Data for GaCo (CsCl type): density against biaxial strain in the (110) plane

For GaCo (CsCl type), the biaxial strain in the (110) plane is to be found at which the density equals 8.702 g/cm³ to within 0.020 g/cm³. The question is answered by calculations with PBE, using GPAW 26.7.0. No settings other than 0, +1, +2 and +3 % were considered in the calculations.

A first run is made at 0 %. It gives 8.845 g/cm³. The next run used +2 %, which gave 8.644 g/cm³. This setting was chosen on the side indicated by physics, since stretching a crystal usually lowers its density and the preceding value was too high. The last two runs, joined by a straight line, place the target at about +1.4 %. At +1 %, the nearest setting available, 8.743 g/cm³ is obtained. The closest result, 8.743 g/cm³, was obtained with +1 %, but it lies outside the tolerance, as does the result for the other neighbouring setting. Of the two settings, +1 % and +2 %, neither reaches 8.702 g/cm³, which lies between their results. Linear interpolation gives about +1.4 %.

All runs described above are listed in the table below, in the order in which they were carried out.

| strain (%) | density (g/cm³) |
|---|---|
| 0 | 8.845 |
| 2 | 8.644 |
| 1 | 8.743 |